At which strain along [11-20] under uniaxial stress does the transverse strain of CeIr3 (R-3m) reach 0.3 %, within 0.1 %? You answer this with r2SCAN calculations in VASP. For this task, you pick your runs from -1.6, -0.8, +0.8 and +1.6 % and from nothing else.

At +1.6 %, the first calculation yields -0.6 %. So far the result is too low. We know that a crystal that is stretched in one direction usually shrinks across it. This tells us which side to search, and the next run uses -0.8 %, which gives 0.3 %. This lies within the tolerance, so the search stops.